# Volume per atom of Mg3Cd2O5 (Immm) as a function of biaxial strain in the (001) plane, and where it meets the target

The task was to find, by calculation with PBEsol in the unnamed plane-wave code, the biaxial strain in the (001) plane at which Mg3Cd2O5 (Immm) has a volume per atom of 10.918 Å³ within 0.030 Å³. Keep in mind that we can run it at 0, +1, +2 and +3 %, and at no other setting.

Starting at +3 %, the result was 11.294 Å³.

The value so far is too high. Since stretching a crystal usually gives it more volume, the next setting belongs on the side that corrects this, so I tried +2 %, which gives 11.147 Å³.

A straight line through the last two runs reaches the target at about +0.4 %. The nearest setting available is 0 %, which gave 10.866 Å³.

The target is between what 0 % and +2 % gave, so I chose +1 % in between. That gave 11.004 Å³.

The two neighbouring settings 0 % and +1 % give results on either side of 10.918 Å³, and neither is within the tolerance. The better of them is 0 %, with 10.866 Å³. A straight line between the two results meets the target at about +0.4 %, which falls between the available settings.